## Search among crystals of two elements for a given maximum lasting d-shell moment

Task: among 14 crystals of two elements, find one with a maximum lasting d-shell moment of 0.83 μB (tolerance 0.10 μB). Method: PBEsol+DMFT, in w2dynamics 1.1.5 on the bands of Quantum ESPRESSO 7.5, one candidate per run. Structural relaxation was done separately, with PBEsol. DMFT describes the paramagnet at 600 K. The table lists the maximum instantaneous d-shell moment of each candidate as obtained in earlier calculations.

```
candidate,structure,max. instantaneous moment of a d shell (μB)
Ga12Mo,Im-3,1.75
AlNi3,Cu3Au type,1.00
FeCo5,P-62m,2.23
HfMo2,cubic Laves,1.76
Co3Pt2,P-3m1,1.76
VPt2,Immm,1.90
FeNi3,Cu3Au type,2.74
CrPt,P4/mmm,2.56
VSi2,Fddd,1.83
MnZn2,P4/mmm,3.03
NiAg,P4/mmm,1.00
Fe3Ge,P6_3/mmc,2.11
Mo3Ge,Pm-3n,1.74
CuS,zinc blende,0.56
```

In earlier results for crystals of two elements, the maximum lasting d-shell moment is mostly larger where the maximum instantaneous d-shell moment is larger. This is used to select among the candidates.

For VPt2, the first candidate, the maximum lasting d-shell moment is 0.29 μB. Since the last result is too low, the next candidate has a larger maximum instantaneous d-shell moment: FeCo5, at 2.23 μB, giving 1.42 μB. Linear estimate from the last two results: maximum instantaneous d-shell moment about 2.06 μB. Closest remaining candidate: Fe3Ge, at 2.11 μB. Result: 1.32 μB. No crystal found. The maximum instantaneous d-shell moment sought lies between 1.90 μB and 2.11 μB, as follows from the results so far and the rule guiding the search. None of the remaining untried candidates has a maximum instantaneous d-shell moment there. Closest value: 1.32 μB, for Fe3Ge.